The number of layers is varied until the minimum direct gap of Sn2SeS3 (Pm) equals 0.947 eV to within 0.010 eV. Each run is a calculation with PBE+D3(BJ) in GPAW. The set of admissible settings is restricted to 1, 2, 3 and 4 layers.

A first calculation is carried out at 2 layers. It gives 1.003 eV. The value exceeds the target, but one run alone does not indicate the direction of change. A second calculation at 3 layers gives 0.946 eV. The deviation from 0.947 eV is within the tolerance. The search is therefore complete after two runs.